The formation energy across crystals that contain tungsten: finding a match

Here the question is which crystal among 9 crystals that contain tungsten reaches a formation energy of -1.792 eV/atom, within 0.030 eV/atom. We calculate the formation energy candidate by candidate with rVV10 in VASP.

Below you find the mean atomic mass of each candidate, taken as known before the search starts.

| candidate | structure | mean atomic mass (u) |
|---|---|---|
| NbW | CsCl type | 138 |
| W2Te3Se | P-3m1 | 138 |
| WGeSe2S2 | Cm | 80 |
| TaWTeSe3 | P3m1 | 122 |
| Hf3WTe4S4 | P3m1 | 113 |
| NbWTeSe3 | P3m1 | 107 |
| W2Sn2Te3SeS4 | P3m1 | 100 |
| NbWTe4 | Cm | 131 |
| Cr3WO12 | Pm | 33 |

Earlier results for crystals that contain tungsten show that those with a higher mean atomic mass mostly have a higher formation energy, and we use this to guide the choice of candidates. We start with WGeSe2S2, whose formation energy comes out as -0.358 eV/atom. The result lies above the target. Following the rule of thumb, we pick a crystal whose mean atomic mass is lower, namely Cr3WO12 (33 u), and obtain -1.802 eV/atom. With this result the search is over, because this crystal is the one being sought.